The aim is to find, among 12 crystals that contain nitrogen, a crystal whose band gap is 4.972 eV to within 0.100 eV. The band gap was computed with r2SCAN in GPAW, one candidate at a time. The geometries entering these calculations come from a prior relaxation with r2SCAN+rVV10. We list below the mean atomic mass of all candidates, which is known beforehand.

```
candidate	mean atomic mass (u)
GaBN2 (Aem2)	27.14
Al6AsN5 (R32)	25.57
AlBPN (P3m1)	20.69
GaN (P-6m2)	41.87
GaBSbN (P3m1)	54.08
BN (P-6m2)	12.41
InBAsN (P3m1)	53.64
GaBPN (P3m1)	31.38
GaBN2 (P-62m)	27.14
Ga3B3AsN5 (P3m1)	32.21
Ga6AsN5 (R32)	46.94
B6AsN5 (R32)	17.48
```

The choice is guided by earlier results for crystals that contain nitrogen: those with a higher mean atomic mass mostly have a smaller band gap. We started with Ga6AsN5, which gives 0.459 eV. Since the result is too low, we moved to a lower mean atomic mass and calculated BN (12.41 u), obtaining 4.903 eV. That matches the target of 4.972 eV, so this is the crystal sought, found after two runs.